**Searching among crystals that contain fluorine for a given minimum direct gap**

Here we search 10 crystals that contain fluorine for a minimum direct gap of 1.2 eV, allowing 0.2 eV either way. Every calculation is a PBE run in the unnamed code, made for one candidate before moving on. For each candidate the formation energy has been calculated before, and the values are listed in the table.

<table>
<tr><th>candidate</th><th>formation energy (eV/atom)</th></tr>
<tr><td>Ba2Cd2BiAsF2 (P4mm)</td><td>-1.796</td></tr>
<tr><td>KAlF4 (I-4m2)</td><td>-3.258</td></tr>
<tr><td>CsGaF4 (I-4m2)</td><td>-2.687</td></tr>
<tr><td>La4N3F3 (P2/m)</td><td>-2.334</td></tr>
<tr><td>CaLiF3 (cubic perovskite)</td><td>-3.349</td></tr>
<tr><td>La2SbClF2 (P4mm)</td><td>-2.678</td></tr>
<tr><td>LaF3 (Fm-3m)</td><td>-3.959</td></tr>
<tr><td>SrPb2F6 (I4/mmm)</td><td>-2.739</td></tr>
<tr><td>Y4P3F3 (P2/m)</td><td>-2.391</td></tr>
<tr><td>Y4N3F3 (P2/m)</td><td>-2.383</td></tr>
</table>

For crystals that contain fluorine, earlier results indicate that the minimum direct gap is mostly smaller where the formation energy is higher. We let this steer the search.

We begin with CaLiF3, and its minimum direct gap is found to be 6.6 eV. Too high, so a higher formation energy is wanted. We take La4N3F3 (-2.334 eV/atom), which yields 1.2 eV. This is the crystal we were looking for, so the search ends here.